## The pressure at which YSc2N3 (Immm) reaches the wanted lattice parameter c

In this part we want to find the pressure at which the lattice parameter c of YSc2N3 (Immm) reaches 9.77 Å, within 0.01 Å. To answer this we ran calculations with PBE in Quantum ESPRESSO. The calculations could be done at 0, 2, 4, 6 and 8 GPa only.

At 0 GPa, the result is 9.86 Å. Our current value is too high. From physics we expect that pressure usually shortens the lattice parameters. Following that, we chose 2 GPa, and it gave 9.83 Å. A linear estimate based on the last two runs gives about 6.0 GPa. We ran 6 GPa, as close to that as possible, and obtained 9.76 Å. This is close enough to 9.77 Å, and we are done after three runs.

Here are all of the runs from this section, listed in the order they were carried out.

```
pressure (GPa),c (Å)
0,9.86
2,9.83
6,9.76
```